## Search among crystals of space group Cm that contain phosphorus for a given band gap

To find which of 8 crystals of space group Cm that contain phosphorus has a band gap of 1.571 eV within 0.050 eV, I calculated the candidates one by one using GPAW at the revPBE level.

The table below lists the volume per atom of each candidate, taken from earlier calculations.

| candidate | volume per atom (Å³) |
|---|---|
| Ga8As7P | 24.1 |
| GaIn2AsP2 | 26.0 |
| AlGaIn4As2P4 | 25.9 |
| Al5Ga3As7P | 23.8 |
| AlIn2AsP2 | 25.8 |
| Al6Ga2As7P | 23.7 |
| Al2Ga6As7P | 24.0 |
| Al8As7P | 23.6 |

Earlier results show a tendency among crystals of space group Cm that contain phosphorus: a larger volume per atom mostly goes with a smaller band gap. This served as a guide for the choice.

A first calculation for Al2Ga6As7P gave 0.547 eV.

With the result too low, a smaller volume per atom was called for, and Al6Ga2As7P (23.7 Å³) came next, giving 1.389 eV.

I estimated the required volume per atom at about 23.6 Å³ with a straight line through the last two points. Al8As7P, at 23.6 Å³, was the closest match left and gave 1.564 eV.

This crystal is the one that was sought, and the search ended after three runs.